### The ionisation energy of films that contain sodium and the search for a target value

To find the crystal among 12 films that contain sodium whose ionisation energy is 5.71 eV, within 0.10 eV, the candidates were calculated one by one with VASP at the PBE level. From earlier calculations, the band gap is available for every candidate, as shown in the following table.

```
candidate	crystal structure	film	band gap (eV)
RbNaICl(110)	P4mm	9.7 Å	3.8
Na2LiCo3O6(100)	C2/m	18.9 Å	0.6
NaAlO2(010)	Pna2_1	7.1 Å	3.0
Na3Ag2Cl5(100)	C2/m	17.2 Å	2.4
NaSb(001)	P2_1/c	16.7 Å	0.7
KNa2I3(001)	–	11 Å, Na at the surface	3.3
K4Na2Te3(110)	–	8 Å, K at the surface	1.8
NaAuTe(11-20)	P6_3/mmc	4.7 Å	0.5
NaBiS2(11-20)	R-3m	4.1 Å	2.3
Na2PtO2(010)	Immm	4.6 Å	0.2
NaH(110)	rock salt	3.4 Å	2.9
NaTmO2(001)	I4_1/amd	5.1 Å	0.4
```

Since earlier results for films that contain sodium show that a larger band gap generally comes with a higher ionisation energy, this was used as a guide in the search.

Starting with NaSb(001), the ionisation energy comes out as 3.45 eV.

This is too low, so the next candidate should have a larger band gap: NaH(110), with a band gap of 2.9 eV, which gives 4.28 eV.

The value is below the target, so the search moves to a candidate with a larger band gap. This is RbNaICl(110), whose band gap is 3.8 eV, and it gives 5.72 eV.

That is within the tolerance, which identifies this crystal as the one being searched for.